Using PBEsol in the unnamed plane-wave code, we search for the strain along [0001] under uniaxial stress at which the uniaxial stress of NiSb (NiAs type) equals 2.44 GPa to within 0.40 GPa. Here the choice is limited: a run can be performed at -3, -1.5, +1.5 and +3 %, and at no other setting.

At +3 %, the first calculation gives a value of 4.17 GPa.

So far the result is too high. Physics tells us that more stretching needs more tensile stress, and following that hint we move to -1.5 %, where the value comes out at -2.25 GPa.

If we draw a straight line through the last two results, it meets the target at roughly +1.8 %. We therefore run at +1.5 %, the closest setting available, and obtain 2.16 GPa.

The result therefore lies close enough to the target of 2.44 GPa, and we stop after three runs.

For reference, the runs discussed above are gathered in the following table in the order in which they were made.

```
strain (%)  uniaxial stress (GPa)
3                            4.17
-1.5                        -2.25
1.5                          2.16
```